Finding a wanted effective hole mass among crystals of space group P2_1/m

Among 14 crystals of space group P2_1/m, you look for an effective hole mass of 0.943 mₑ, with a tolerance of 0.080 mₑ. The calculations run one by one in VASP with r2SCAN. For each candidate we already know the band gap from previous calculations, as the table shows.

| candidate | band gap (eV) |
|---|---|
| LuYO3 | 4.827 |
| CdSnO2 | 0.744 |
| Sc3InN4 | 1.216 |
| Ag3PbP7 | 0.808 |
| PbSO3 | 3.782 |
| YSc2N3 | 0.422 |
| Sc3AlN4 | 0.659 |
| In3BiS6 | 1.990 |
| Si2GeN4 | 4.213 |
| Y2O3 | 3.341 |
| Ag3SiP7 | 0.602 |
| SrSO3 | 4.982 |
| Sc3BN4 | 0.898 |
| Si2SnN4 | 2.715 |

The choice follows a trend from earlier results for crystals of space group P2_1/m. Where the band gap is larger, the effective hole mass is mostly larger as well.

You start with In3BiS6, which gives 3.336 mₑ.

To bring the value down, you take YSc2N3, with a smaller band gap (0.422 eV), and obtain 0.361 mₑ.

A straight line through the two latest results reaches the target at a band gap of about 0.729 eV. The best match left is CdSnO2 (0.744 eV), and it yields 0.876 mₑ.

The value is close enough to 0.943 mₑ, so this crystal is the answer.